This search asks which of 11 crystals that contain lead reaches an elastic constant C12 of 126.40 GPa, within 4.00 GPa. We use MACE-MPA-0 in MACE 0.3.16 and calculate one candidate at a time.

For each candidate, the mean nearest-neighbour distance is known from previous calculations. These values are collected here.

| candidate | structure | mean nearest-neighbour distance (Å) |
|---|---|---|
| V4Ni4Si3Pb | P-43m | 2.3911 |
| HgPb2B2O6 | R-3m | 1.7290 |
| ZnCuPb2O6 | R3 | 2.0771 |
| Ge5Pb | P3m1 | 2.5207 |
| SiPb6O8 | F-43m | 2.0255 |
| SrHf2PbO6 | P4/mmm | 2.2401 |
| Li2MgPb | Heusler | 2.9711 |
| Ca3PbO | Pm-3m | 2.6563 |
| Ge4Pb | I-4m2 | 2.5474 |
| Ge3Pb2C | P3m1 | 2.3338 |
| SiGe2Pb | R3m | 2.5013 |

Among crystals that contain lead, earlier results show that the elastic constant C12 is mostly lower when the mean nearest-neighbour distance is larger. This guided which candidate we tried.

Our first choice is V4Ni4Si3Pb, with a calculated elastic constant C12 of 104.30 GPa. That lies below the target, so we move to SrHf2PbO6, which has a smaller mean nearest-neighbour distance of 2.2401 Å. The calculation gives 92.87 GPa. The result for SrHf2PbO6 moved away from the target, against the rule of thumb. So the mean nearest-neighbour distance is not all that counts, and we continue the search. Since we are below the target, we look for a smaller mean nearest-neighbour distance. For SiPb6O8 it is 2.0255 Å, and the result is 24.49 GPa. Against the rule of thumb, SiPb6O8 takes us further from the target. The mean nearest-neighbour distance is clearly not the whole story, but the search goes on. We need to bring the value up, so the next crystal should have a smaller mean nearest-neighbour distance. We pick HgPb2B2O6 (1.7290 Å) and get 124.55 GPa. So this is the crystal that was sought, and the search ends at this point.